It was to be found at which strain along [110] under uniaxial stress the volume per atom of ZrVTe8 (P422) comes to 28.424 Å³, within 0.020 Å³. For this, calculations were run with PBEsol in VASP. Calculations are restricted to the settings -1, -0.5, 0, +0.5 and +1 %, and no others can be run.

The first run, at 0 %, gave 28.509 Å³. So far the value is too high. The next setting, −1 %, was picked on the side indicated by the fact that stretching a crystal usually gives it more volume, and it gave 28.344 Å³. A linear estimate from the last two runs puts the target at about −0.52 %, so the nearest setting available, −0.5 %, was used next. It gave 28.427 Å³. The target of 28.424 Å³ is met within the tolerance, so no further runs were needed.